The task is to find, among 14 crystals of space group Immm, a crystal with a longitudinal speed of sound of 6.7 km/s, give or take 0.1 km/s. We compute the candidates one by one with SevenNet-l3i5 in SevenNet 0.13.0.

Earlier calculations give the volume per atom of each candidate. They are listed below.

| candidate | volume per atom (Å³) |
|---|---|
| Ru3WO8 | 11.2 |
| HfSiSn2O8 | 11.5 |
| Zr2VN3 | 11.2 |
| Zr2ZnNiGe2 | 16.7 |
| Co2Ir | 12.0 |
| Hf3Mo2N5 | 11.3 |
| MoPb3O8 | 14.7 |
| Ta2NbV2C5 | 10.6 |
| Ti2SiGeO8 | 9.8 |
| Al2GaInTe3Se | 25.7 |
| Hf2SiGeO8 | 10.8 |
| Zr2GeSnO8 | 12.3 |
| TiSiSn2O8 | 10.9 |
| Hf3V2N5 | 10.7 |

For crystals of space group Immm, those with a larger volume per atom mostly have a lower longitudinal speed of sound. We use this to choose the next candidate. We calculate Ta2NbV2C5 first and get 7.2 km/s. This is too high, so we pick a crystal with a larger volume per atom: Co2Ir, at 12.0 Å³. It gives 5.2 km/s. A straight line through the last two results puts the target at a volume per atom of about 10.9 Å³. Of the remaining crystals, TiSiSn2O8 comes nearest (10.9 Å³). It gives 7.7 km/s. The linear estimate is a volume per atom of about 11.3 Å³. The closest remaining candidate is Hf3Mo2N5, at 11.3 Å³, which gives 5.3 km/s. That falls short. A smaller volume per atom should help, so we take Ru3WO8 with 11.2 Å³. It yields 6.7 km/s. This crystal is the one we were looking for.